The question for this entry: at which pressure does the lattice parameter a of InPS4 (I-4) reach 5.62 Å, within 0.02 Å? We answer it with PBE calculations in VASP. Calculations can be done at 0, 1, 2, 3 and 4 GPa, and at no other setting.

Starting point: 1 GPa, which gives 5.71 Å.

Our last value was too high, and since pressure usually shortens the lattice parameters, we know where to look next. The run at 3 GPa gives 5.53 Å.

Fitting a straight line to the last two runs gives an estimate of about 2.0 GPa. We take 2 GPa, as close as we can get, and obtain 5.61 Å.

That is within the tolerance, so the search ends here.

The table below collects every run mentioned so far, kept in the order it was carried out.

```
pressure (GPa),a (Å)
1,5.71
3,5.53
2,5.61
```